### Biaxial strain in the (0001) plane required for a target maximum zone-centre phonon frequency without LO shift of MgCd2S3 (P3m1)

The biaxial strain in the (0001) plane is sought at which MgCd2S3 (P3m1) has a maximum zone-centre phonon frequency without LO shift of 349.7 cm⁻¹ within 0.6 cm⁻¹. Each run is a PBEsol calculation in VASP 6.6.1. The choice of setting is restricted to 0, +1.2, +2.4 and +3.6 %.

At 0 %, the first result is 354.8 cm⁻¹. With the first run at an extreme setting giving too high a value, the search can continue on one side only. It continues with +2.4 %, which gives 345.6 cm⁻¹. By a straight line through the last two results, the target lies at about +1.3 %. Run at the nearest setting, +1.2 %: 349.7 cm⁻¹. This meets the target within the tolerance, and no further runs are needed.